Finding the share of Sb replaced by As at which AlIn2BSb4 (Pmm2) reaches a target mean nearest-neighbour distance

The task is to find the share of Sb replaced by As at which AlIn2BSb4 (Pmm2) has a mean nearest-neighbour distance of 2.40 Å, to within 0.01 Å. Calculations with MACE-MPA-0, performed in MACE 0.3.16, provide the answer. The setup permits calculations at 0, 12.5, 62.5, 87.5 and 100 %, and no other values can be chosen.

At 12.5 %, the calculation yields 2.50 Å.

This is too high. Since a single run does not show in which direction to proceed, a second run is made at 62.5 %. It gives 2.40 Å. This agrees with the target of 2.40 Å within the tolerance, which concludes the search after two runs.